At what biaxial strain in the (110) plane does the volume per atom of SrTaO3 (cubic perovskite) come to 13.507 Å³, within 0.030 Å³? Calculations with r2SCAN in the unnamed plane-wave code will settle this. It is worth stating the constraint explicitly: the only settings available for runs are 0, +1.5, +3 and +4.5 %.

The first calculation is done at 0 %. It gives 13.106 Å³. The value so far is too low. Since stretching a crystal usually gives it more volume, the next setting should lie on the side this indicates, and so we take +1.5 %, which gives 13.307 Å³. The straight line through the two most recent results crosses the target close to +3.0 %. So we run at +3 %, the nearest setting, and get 13.521 Å³. That lies within the tolerance of the target, so the search ends here.